The task is to find, among 16 films with (11-20) faces, a crystal whose electron affinity is 3.3 eV, within 0.1 eV. Each candidate is calculated in turn with PW91 as implemented in GPAW. The calculations start from structures that had been relaxed with PBE.

Values of the band gap are already available for all candidates from earlier calculations and are summarized in the following table.

| candidate | crystal structure | film | band gap (eV) |
|---|---|---|---|
| MgZnTe2(11-20) | P3m1 | 6.7 Å | 2.3 |
| In2AsP(11-20) | R3m | 4.3 Å | 1.7 |
| GaInSb2(11-20) | R3m | 11.4 Å | 0.5 |
| CdSiAs2(11-20) | – | 8 Å, As at the surface | 0.3 |
| Zn2TeSe(11-20) | R3m | 4.2 Å | 2.3 |
| Cd2Si2As3P(11-20) | – | 8 Å, P at the surface | 0.4 |
| AlInCu2O4(11-20) | P-3m1 | 7.8 Å | 0.3 |
| Al2Ga3Sb5(11-20) | – | 9 Å, Sb at the surface | 0.8 |
| K4ZnP2(11-20) | R-3m | 14.2 Å | 0.5 |
| Ga2SbP(11-20) | P3m1 | 6.2 Å | 0.4 |
| SrAuBi(11-20) | P6_3/mmc | 9.8 Å | 0.4 |
| Ge2SnTe2Se(11-20) | P3m1 | 8.4 Å | 0.7 |
| SrHfCO(11-20) | R3m | 6.9 Å | 0.8 |
| MgZnSe2(11-20) | P3m1 | 8.3 Å | 2.4 |
| InN(11-20) | wurtzite | 7.2 Å | 0.5 |
| Si5Sn(11-20) | P3m1 | 8.0 Å, H-capped | 1.2 |

In films with (11-20) faces, as earlier results show, those with a larger band gap mostly have a smaller electron affinity. The search is directed accordingly.

Starting with Ga2SbP(11-20), we obtain an electron affinity of 4.7 eV. The result lies above the target. Moving to a larger band gap, we calculate In2AsP(11-20) (band gap 1.7 eV) and find 3.6 eV. This is too high, so a crystal with a larger band gap comes next: Zn2TeSe(11-20), whose band gap is 2.3 eV. It gives 3.3 eV. The search thus ends with this crystal, which meets the target within the tolerance.